Calculations with PBEsol in Quantum ESPRESSO 7.5 are run on one candidate at a time to find which of 13 films with (100) faces that contain copper has a work function of 4.340 eV, within 0.100 eV. The table below shows the mean nearest-neighbour distance of every candidate, as known from earlier calculations.

\begin{tabular}{lrrr}
\hline
candidate & crystal structure & film & mean nearest-neighbour distance (Å) \\
\hline
TiNbCu2(100) & P2/m & 4.8 Å & 2.606 \\
HfTiCu2Ge2(100) & I4mm & 3.7 Å & 2.521 \\
InCuF4(100) & C2/m & 6.9 Å & 2.010 \\
Al2CoCu(100) & Pmn2\_1 & 8.2 Å & 2.413 \\
SrZnCuGe2(100) & I-4m2 & 4.2 Å & 2.584 \\
CoNiCu(100) & C2/m & 18.3 Å & 2.420 \\
ZrCuSi2(100) & P4/nmm & 3.7 Å & 2.361 \\
TiAl2Cu(100) & Pmn2\_1 & 6.2 Å & 2.560 \\
MgCuP(100) & Pnma & 12.9 Å & 2.418 \\
In4CuAg(100) & I422 & 13.5 Å & 2.737 \\
MnCuAs(100) & P4/nmm & 5.3 Å & 2.431 \\
ZnAl4Cu(100) & I422 & 12.2 Å & 2.511 \\
K2Cu2Au(100) & – & 7 Å, Cu at the surface & 2.805 \\
\hline
\end{tabular}

Earlier results for films with (100) faces that contain copper show that those with a larger mean nearest-neighbour distance mostly have a smaller work function, and this guided the choice of candidates. Calculating ZrCuSi2(100) first yields a work function of 4.696 eV. That result is too high, so the next candidate is a crystal with a larger mean nearest-neighbour distance: MnCuAs(100), whose mean nearest-neighbour distance is 2.431 Å. It gives 4.529 eV. According to a linear estimate based on the last two results, a mean nearest-neighbour distance of about 2.510 Å should meet the target. Of the remaining candidates, ZnAl4Cu(100) lies closest at 2.511 Å, and the calculation returns 4.386 eV. With this the search ended, since this crystal meets the target of 4.340 eV, after three runs in total.